The question is which pressure brings the mean nearest-neighbour distance of FeCo (CsCl type) to 2.4357 Å within 0.0009 Å. It is answered by runs with EAM in LAMMPS. The available settings are limited to 0, 1.5, 3 and 4.5 GPa.

At 0 GPa, the first calculation gives 2.4538 Å.

So far the value is too high. It is known that pressure usually brings the atoms closer together. This points to 3 GPa as the next setting. The result is 2.4412 Å.

A linear estimate from the last two runs puts the target at about 4.3 GPa. The closest setting on offer is 4.5 GPa. It gives 2.4353 Å.

The result is close enough to the target. No further runs are needed.